Which of the crystals that contain boron has the wanted band gap

Goal: a band gap of 5.0 eV, within 0.3 eV, among 12 crystals that contain boron. The band gap comes from HSE06@PBE calculations in GPAW, one candidate at a time. All structures had first been relaxed using PBEsol. The following table gives the known mean atomic mass for every candidate.

```
candidate,structure,mean atomic mass (u)
Al2B2PN3,Pm,18.57
Al2B3As2P3,Cm,32.92
Al2GaBN4,Pm,23.82
LaB2ClO4,P-1,32.50
LiBe2BO3F2,R32,13.53
Al7BN8,P3m1,19.48
AlB5Sb6,Cm,67.63
AlB2As3,I-4m2,45.56
Al3InB2P6,Cm,33.60
AlGa2BP4,Pm,37.64
Al2GaBN4,I-42m,23.82
GaBTeO2,Cc,48.03
```

For crystals that contain boron, those whose mean atomic mass is higher have mostly had a band gap that is smaller, according to earlier results. That guides which candidate comes next.

First candidate: AlGa2BP4, with a band gap of 1.5 eV. The value falls short, so I move to Al7BN8, where the mean atomic mass is lower (19.48 u). It gives 5.4 eV. Above target. The next choice is Al2GaBN4 (Pm), with a higher mean atomic mass of 23.82 u, giving 5.1 eV. That matches the target of 5.0 eV, and the search stops after three runs.